The question is at which shear strain between [001] and [110] the mean nearest-neighbour distance of MnFe3N (P4/mmm) reaches 2.0087 Å, within 0.0006 Å. Calculations with PBEsol in GPAW answer it. Runs are available only at 0, +2.25, +4.5 and +6.75 %.

The search starts at 0 %. The result is 2.0128 Å. The starting setting was the most extreme one available. Its value exceeded the target. Settings on the far side do not exist, so the search moved the other way. With +2.25 %, the value is 2.0087 Å. This value lies close enough to the target of 2.0087 Å. The search is complete.